On the biaxial strain in the (001) plane required for a prescribed in-plane stress of W2MoSi6 (C222)

Calculations with PET-OMAD-S in UPET are used to find the biaxial strain in the (001) plane at which the in-plane stress of W2MoSi6 (C222) is 2.83 GPa, within 0.30 GPa. The set of settings at which runs are possible is limited to -1, -0.5, +0.5 and +1 %.

A first calculation at -0.5 % gives -2.00 GPa. The current value is too low. It is known that more stretching needs more tensile stress. The search therefore moves to +0.5 %, which yields 1.83 GPa. The value moved towards the target but not far enough. Continuing in the same direction, the run at +1 % gives 3.56 GPa. The available settings do not include one that reaches 2.83 GPa within the tolerance. The results for the neighbouring settings +0.5 % and +1 % lie on either side of it, with +1 % the closer at 3.56 GPa. Linear interpolation between these results gives about +0.79 %.